# Finding a crystal with a given band gap among crystals of space group Pmm2

Our task is to find, among 13 crystals of space group Pmm2, a crystal with a band gap of 1.8 eV, within 0.1 eV. Each candidate is calculated in turn with r2SCAN+rVV10, using the unnamed code. The following table summarises the formation energy for all candidates, as obtained in earlier calculations.

| candidate | formation energy (eV/atom) |
|---|---|
| SrCaTi2O6 | -3.498 |
| ReMo3Se8 | -0.608 |
| HfNb2GeO8 | -2.645 |
| HfTa2GeO8 | -2.742 |
| HfTi2GeO8 | -2.949 |
| HfTi2GeSe8 | -0.938 |
| HfGeSn2O8 | -2.179 |
| Ba2HfTiO6 | -3.602 |
| NiCu7Ag2Pt2 | -0.011 |
| HfTi2GeS8 | -1.225 |
| Zr2SnPbO6 | -2.713 |
| ZrHf2Pb3O9 | -2.788 |
| Si7C9 | 0.805 |

Since earlier results for crystals of space group Pmm2 mostly pair a higher formation energy with a smaller band gap, we can use the formation energy to steer the search among these candidates.

The first candidate is Ba2HfTiO6, and the calculation gives a band gap of 2.8 eV. As the last result is too high, we pick HfNb2GeO8, whose formation energy of -2.645 eV/atom is higher, and find 0.0 eV. By a linear estimate from the last two results, the target should lie at a formation energy of about -3.260 eV/atom. The candidate left that comes nearest is SrCaTi2O6, with -3.498 eV/atom, and its result is 2.4 eV. The straight line through the two most recent results reaches the target at a formation energy of about -3.285 eV/atom. Choosing the nearest remaining crystal, HfTi2GeO8 with -2.949 eV/atom, we find 2.8 eV. Against the rule of thumb, the result for HfTi2GeO8 moved away from the target, so the formation energy alone does not settle the matter. We proceed with the next step. Since the result is too high, Zr2SnPbO6 comes next. Its formation energy of -2.713 eV/atom is higher. The calculation gives 1.8 eV. That falls within the tolerance, so the search ends here with this crystal after five runs.